Searching aluminium vacancies for a given defect formation energy

We are looking among 8 aluminium vacancies for one with a defect formation energy of 3.1 eV, give or take 0.3 eV. Each candidate is calculated separately with PBE in VASP 6.6.1. Earlier calculations provide the maximum shift of a host atom for every candidate, listed in the following table.

```
candidate   crystal structure                                                defect  max. shift of a host atom (Å)
Al3Co                  P4/mmm           Al vacancy (13-fold site), cell of 31 atoms                           0.08
Ti4Al7Pt                 Pmmm            Al vacancy (site 2 of 5), cell of 23 atoms                           0.07
Al5GaIn2N8               P3m1            Al vacancy (site 4 of 5), cell of 47 atoms                           0.39
Al5Ni2               P6_3/mmc  Al vacancy (next to 8 Al and 3 Ni), cell of 27 atoms                           0.15
GaAl3As4                 P2/m            Al vacancy (site 1 of 3), cell of 31 atoms                           0.18
InAlN2                  I-42d                          Al vacancy, cell of 31 atoms                           0.28
Al4GaAsP4                  Cm            Al vacancy (site 4 of 4), cell of 29 atoms                           0.19
YAl3Ga2N6                  Cm            Al vacancy (site 3 of 3), cell of 35 atoms                           0.40
```

Earlier results for aluminium vacancies show that those with a larger maximum shift of a host atom mostly have a higher defect formation energy. We use this to choose the next candidate.

We start with the Al vacancy in Al4GaAsP4: 4.8 eV. Too high. We move to a smaller maximum shift of a host atom and take the Al vacancy in Al5Ni2, with 0.15 Å, which gives 0.7 eV. From the last two results, a straight line gives a maximum shift of a host atom of about 0.17 Å. Closest among the rest is the Al vacancy in GaAl3As4 at 0.18 Å, which gives 1.5 eV. After three runs, the picture is this: the rule points to a maximum shift of a host atom somewhere from 0.18 Å to 0.19 Å, and we have no untried candidate inside that range. The nearest result came from the Al vacancy in GaAl3As4, with 1.5 eV.